### A chosen effective electron mass sought among crystals of space group P4/mmm

For 12 crystals of space group P4/mmm, the aim was to find one with an effective electron mass of 0.214 mₑ, within 0.020 mₑ. The effective electron mass was obtained one candidate at a time, with r2SCAN+rVV10 in VASP 6.6.1. The table below gives the minimum direct gap for each candidate, as obtained in earlier calculations.

<table>
<tr><th>candidate</th><th>minimum direct gap (eV)</th></tr>
<tr><td>NaScSn2O6</td><td>2.86</td></tr>
<tr><td>Na2CaH2Cl2</td><td>3.14</td></tr>
<tr><td>LaLuAl2O6</td><td>4.20</td></tr>
<tr><td>Rb2CaH2Cl2</td><td>4.18</td></tr>
<tr><td>LuMgNO</td><td>1.27</td></tr>
<tr><td>NaLaSn2O6</td><td>3.13</td></tr>
<tr><td>SrCaZr2O6</td><td>4.21</td></tr>
<tr><td>SrMgTe2</td><td>0.99</td></tr>
<tr><td>NaYSn2O6</td><td>3.33</td></tr>
<tr><td>LaMgNO</td><td>1.11</td></tr>
<tr><td>YMgNO</td><td>1.52</td></tr>
<tr><td>NaSn2BiO6</td><td>3.62</td></tr>
</table>

In the search, use was made of earlier results for crystals of space group P4/mmm, which show that a larger effective electron mass is mostly found together with a larger minimum direct gap.

The search was started with YMgNO, which gave 0.299 mₑ. To bring the result down, SrMgTe2 was taken next, as its minimum direct gap of 0.99 eV is smaller. It gave 0.216 mₑ. With this value the target of 0.214 mₑ is reached within the tolerance, and this crystal was taken as the answer after two runs.